Goal: find a crystal among 10 crystals that contain arsenic with a mean nearest-neighbour distance of 2.0165 Å ± 0.0300 Å. Each candidate gets its own SevenNet-0 run in SevenNet. Here is the known mean atomic mass for every candidate:

| candidate | mean atomic mass (u) |
|---|---|
| Be6BiAsP2 (Fmm2) | 40 |
| Al2Ga2AsP3 (Cm) | 45 |
| Ca3Ag3AsP2 (P-6) | 65 |
| Al4AsN3 (P-43m) | 28 |
| Fe3As (Pm-3n) | 61 |
| Al4AsP3 (Pm-3m) | 34 |
| Ga3In3Sb3As2P (Pm) | 92 |
| GaIn4Sb4As (Imm2) | 109 |
| B6Sb2AsP3 (Pm) | 40 |
| NiGeAs (half-Heusler) | 69 |

Earlier results for crystals that contain arsenic show that those with a higher mean atomic mass mostly have a larger mean nearest-neighbour distance as well. That guides which candidate to try.

Candidate 1 is Be6BiAsP2, with a mean nearest-neighbour distance of 2.2162 Å. Too high. Going to a lower mean atomic mass, I picked Al4AsN3 (28 u), which gives 2.0318 Å. This result fits, so this crystal is the answer and the search ends.